Locating a given band gap among crystals that contain fluorine

Among 10 crystals that contain fluorine, a crystal with a band gap of 5.729 eV, to within 0.300 eV, was sought. Candidates were calculated one after another with PBE, using GPAW 26.7.0.

For each candidate, the formation energy obtained in earlier calculations is listed in the table that follows.

```
candidate	structure	formation energy (eV/atom)
CrCoCl2F2	Cmmm	-1.3430
LuAgPF	R3m	-1.4945
KAlF4	I-4m2	-3.2229
SrMgF4	Cmc2_1	-3.6929
NaInF4	R-3m	-2.5706
SnPbF4	P2_1	-2.2862
Rb2CdHgF6	Fm-3m	-2.2055
Ca2NF	P-3m1	-1.9070
GaCuF4	R-3m	-1.8026
Ti2Pb2N3F3	Pmmm	-1.3700
```

In earlier results for crystals that contain fluorine, crystals whose formation energy was higher mostly had a smaller band gap. Candidates were chosen with this in mind.

The first candidate was CrCoCl2F2, whose band gap came out as 0.000 eV.

The value lay below the target, so the search moved to a lower formation energy. For KAlF4, with -3.2229 eV/atom, the calculation gave 6.428 eV.

As the value exceeded the target, the next candidate was SnPbF4, whose formation energy was higher at -2.2862 eV/atom. The result was 3.281 eV.

To raise the result, a candidate with a lower formation energy was selected, namely NaInF4 (-2.5706 eV/atom). It gave 3.995 eV.

The search ended without a match. The results so far, together with the rule that guided the search, placed the formation energy of the wanted crystal between -3.2229 eV/atom and -2.5706 eV/atom, but none of the untried candidates had a formation energy in that range. The closest result was that of KAlF4, at 6.428 eV.